We have 13 crystals that contain oxygen. We look for one with a band gap of 4.707 eV, within 0.200 eV. Each candidate is calculated separately with PBE, using Quantum ESPRESSO 7.5. Structure relaxation was done earlier, with PBEsol.

The table lists the known mean atomic mass of each candidate.

| candidate | mean atomic mass (u) |
|---|---|
| Sr2LaNbO6 (P4/mmm) | 50 |
| Rb2TaNbO6 (Pmm2) | 54 |
| TiSi3O8 (Cmmm) | 22 |
| Ba2HfNbO6 (P4/mmm) | 64 |
| Si3SnO8 (P3m1) | 28 |
| GaInCd3O6 (R3m) | 56 |
| Mn3Co3S2O4 (C2/m) | 39 |
| CaRuPbBiO6 (F-43m) | 65 |
| SnSiO4 (F-43m) | 35 |
| ZnSn2O5 (Cmcm) | 48 |
| MgSiO3 (C2/m) | 20 |
| ZrHfSiO6 (P1) | 44 |
| La2AlGaO6 (P4/mmm) | 47 |

What do earlier results tell us? For crystals that contain oxygen, the band gap is mostly smaller when the mean atomic mass is higher. We pick candidates with this in mind.

1. We start with CaRuPbBiO6. The result is 0.000 eV.
2. We are too low. A crystal with a lower mean atomic mass should help. Si3SnO8 has 28 u and gives 3.239 eV.
3. This is too low. So we pick a crystal with a lower mean atomic mass: MgSiO3, with 20 u. It gives 4.687 eV.

This crystal meets the target of 4.707 eV. We stop after three runs.